### Searching among crystals that contain nitrogen for a target bulk modulus

Which of 10 crystals that contain nitrogen has a bulk modulus of 42.66 GPa, to within 2.00 GPa? To answer this, the bulk modulus is calculated with PBE+D3(BJ) in VASP 6.6.1 for one candidate at a time.

The candidates, together with their mean nearest-neighbour distances from earlier calculations, are listed below.

| candidate | structure | mean nearest-neighbour distance (Å) |
|---|---|---|
| NbSbN2Cl2 | R3m | 2.316 |
| InBPN | P-6m2 | 1.970 |
| NbAlBr2N2 | Pm | 2.188 |
| ZnCdNCl | P3m1 | 2.117 |
| Zr2BrN2Cl | Pmm2 | 2.321 |
| CdSiN2 | R3m | 1.834 |
| Zn2NCl | R3m | 2.053 |
| AlGa2B3P3N3 | P-62m | 1.830 |
| Ti2IBrN2 | Pmm2 | 2.238 |
| ZrHf2TiBr4N4 | Fmm2 | 2.271 |

The choice is guided by a trend in earlier results for crystals that contain nitrogen: those with a larger mean nearest-neighbour distance mostly show a lower bulk modulus.

The search begins with CdSiN2, whose bulk modulus is calculated to be 146.32 GPa. This result is too high, so a crystal with a larger mean nearest-neighbour distance is taken next: Zr2BrN2Cl, with a mean nearest-neighbour distance of 2.321 Å. It gives 41.06 GPa. Accordingly, this is the crystal that was looked for, and no further candidates need be examined.